Finding the right strain along [110] under uniaxial stress for a chosen volume per atom in ZrAg (P4/nmm)

Calculations with MEAM, run in LAMMPS 22 Jul 2025, are used here to find the strain along [110] under uniaxial stress that brings the volume per atom of ZrAg (P4/nmm) to 20.09 Å³ within 0.02 Å³. Here the choice is restricted: a run can be set up at 0, +1.2, +2.4 and +3.6 %, but nowhere else.

Starting at 0 %, the calculation gives 19.96 Å³. The result so far is too low, and physics points the way: stretching a crystal usually gives it more volume. Moving accordingly to +2.4 % gives 20.21 Å³. Drawing a straight line through the last two results points to roughly +1.2 %. The closest setting on offer, +1.2 %, yields 20.08 Å³. With that, the target of 20.09 Å³ is met within the tolerance after three runs.